The aim was to find, among 11 crystals that contain chromium, a crystal whose maximum zone-centre phonon frequency without LO shift is 642 cm⁻¹ to within 10 cm⁻¹. Each candidate was calculated separately using PET-OMat-S in UPET 0.3.1.

From earlier calculations, the volume per atom is already available for all candidates:

| candidate | structure | volume per atom (Å³) |
|---|---|---|
| CrMoTe6 | Fm-3m | 38.255 |
| MgCr4Ga | P4/nmm | 13.540 |
| ThCr2Si2 | I4/mmm | 17.204 |
| HfNb2CrC4 | R3m | 11.010 |
| KCrCuN2 | P-4m2 | 15.433 |
| Ca3CrReSe7 | I4mm | 25.478 |
| HfNbCrN3 | I4mm | 10.715 |
| Sc6Cr2CN | Fm-3m | 17.974 |
| Mn2CrNi3P3 | Amm2 | 11.471 |
| TaCrP8 | C2 | 16.070 |
| Ti2CrC2N | I4mm | 9.562 |

Among crystals that contain chromium, a larger volume per atom has generally gone together with a lower maximum zone-centre phonon frequency without LO shift in earlier results. The selection here is guided accordingly.

The first candidate is Ca3CrReSe7, with a calculated maximum zone-centre phonon frequency without LO shift of 273 cm⁻¹. That is too low, so the next candidate should have a smaller volume per atom: Ti2CrC2N, at 9.562 Å³. It gave 645 cm⁻¹. This crystal is accordingly the one that was being looked for, and no further candidates need to be examined.